**Finding the share of Nb replaced by Mo that gives Ta2Nb2C3 (R3m) a chosen volume per atom**

Task: find the share of Nb replaced by Mo that gives Ta2Nb2C3 (R3m) a volume per atom of 12.39 Å³, within 0.03 Å³. The answer comes from PET-OMat-S calculations done in UPET. Only 0, 25, 50, 75 and 100 % are possible as settings for the runs.

At 100 %, the first value is 11.90 Å³. The first result, from a setting at the edge of the range, falls short of the target. What is left lies on one side of that setting. The run with 50 % follows, and its result is 12.22 Å³. Drawing a straight line through the last two results puts the target near 23 %. The next run is at 25 %, the nearest setting available, and gives 12.37 Å³. This is within the tolerance. The search is complete.